We searched for the biaxial strain in the (010) plane at which the density of Zn2Sn2AsP3 (C2) equals 4.64 g/cm³ to within 0.01 g/cm³. All runs used PBE as implemented in CP2K. Only the settings -1, 0, +1 and +2 % can be computed.

The first run, at 0 %, gave 4.59 g/cm³. So far the result is too low. It is known that stretching a crystal usually lowers its density. The search therefore moves to −1 %. There the value is 4.64 g/cm³. This meets the tolerance. In total, the search required two runs.